## Crystals that contain scandium: looking for a given volume per atom

The task is to find which of 16 crystals that contain scandium has a volume per atom of 29.41 Å³, within 0.70 Å³. We calculate the volume per atom for one candidate at a time with PET-OMat-S in UPET. Before starting, here is the mean atomic mass of every candidate, taken as known.

```
candidate,structure,mean atomic mass (u)
ScCu2,I4/mmm,57
Sc6InSnC2,Fm-3m,53
Y6ScInN8,C2/m,50
Sc4Al3N7,C2/m,26
ScAlN2,P-6m2,25
Sc2Al3Ni,P-3m1,38
Sc2GeTe4,Cmme,96
ScTaGe4,F222,86
Sc2Ge2Te4S,Cm,86
ScAlN2,P3m1,25
ScCoO3,R-3c,30
Sc2Si2O7,C2/m,23
NaLi6Sc,R-3m,14
Sc3Al3In2N8,Pm,35
ScAlAu,P6_3mc,90
NaScInHg,P4/nmm,96
```

The choice is guided by what earlier results show for crystals that contain scandium: where the mean atomic mass is higher, the volume per atom is mostly larger as well.

The search begins with Sc2Al3Ni. Its volume per atom is 16.79 Å³.

The value is below the target, so we go to a higher mean atomic mass. Sc2GeTe4, with 96 u, gives 29.45 Å³.

Sc2GeTe4, with 29.45 Å³, meets the target of 29.41 Å³. That took two runs.